### Finding a crystal with a given minimum direct gap among crystals that contain zinc

Of 10 crystals that contain zinc, one was sought with a minimum direct gap of 2.49 eV, within 0.10 eV. The minimum direct gap was calculated candidate by candidate, using HSE06 in VASP 6.6.1. The crystal structures had been relaxed with PBEsol before these calculations.

Known beforehand, the mean atomic mass of each candidate is listed below.

| candidate | structure | mean atomic mass (u) |
|---|---|---|
| MgZnSn2O6 | R3 | 42.31 |
| Y6ZnSiN8 | Pm | 46.18 |
| Zn2SeS | P-4m2 | 60.45 |
| ZnGeO3 | R-3 | 37.20 |
| MgZn2O3 | I-4m2 | 33.84 |
| Cu2ZnSnSe4 | I-42m | 78.38 |
| Zn4TeSe3 | P-43m | 78.25 |
| ZnSi2SnO7 | C2 | 32.02 |
| MgZn3TeS3 | P3m1 | 55.53 |
| Zn3PbSe2S2 | Cmm2 | 78.18 |

Guide for the choice: in earlier results for crystals that contain zinc, those with a higher mean atomic mass mostly had a smaller minimum direct gap. Started with MgZn2O3, which gave 3.18 eV. Too high, so a crystal with a higher mean atomic mass was taken next: MgZnSn2O6 (mean atomic mass 42.31 u). It gave 3.85 eV. Contrary to the guide, MgZnSn2O6 gave a result further from the target, which showed that the mean atomic mass was not all that counted. Search continued. Result too high. Moved to a higher mean atomic mass with Zn2SeS (60.45 u): 2.85 eV. Since the value was too high, the next candidate needed a higher mean atomic mass. Zn3PbSe2S2, at 78.18 u, was run and gave 2.55 eV. Its result lay within the tolerance, so this was the crystal looked for. The search ended after four runs.